**YBi2BrO4 (P4/mmm): choosing the share of Bi replaced by Sb to obtain a given lattice parameter c**

To find the share of Bi replaced by Sb that brings the lattice parameter c of YBi2BrO4 (P4/mmm) to 8.889 Å within 0.020 Å, a series of MACE-MPA-0+D3(BJ) calculations was run in MACE 0.3.16. Calculations are, however, available only at 0, 25, 50, 75 and 100 %, so the answer must be drawn from these settings alone.

The first run, at 25 %, gives 9.015 Å. To learn how the value responds, a second calculation is carried out at 0 %, the first having come out too high. It yields 9.057 Å.

The change moved the value away from the target, and 50 %, on the opposite side, is tried next. This yields 8.957 Å. Drawing a straight line through the two most recent results, one expects the target at roughly 84 %. At 75 %, the nearest available setting, the value is 8.850 Å. Thus no available setting reproduces the target of 8.889 Å to within the tolerance. It lies between the values obtained for the adjacent settings 50 % and 75 %. The closer is 75 %, with 8.850 Å, and interpolating in a straight line between the two gives about 66 %.

The table that follows sets out all of these runs in the sequence in which they were performed.

| share replaced (%) | c (Å) |
|---|---|
| 25 | 9.015 |
| 0 | 9.057 |
| 50 | 8.957 |
| 75 | 8.850 |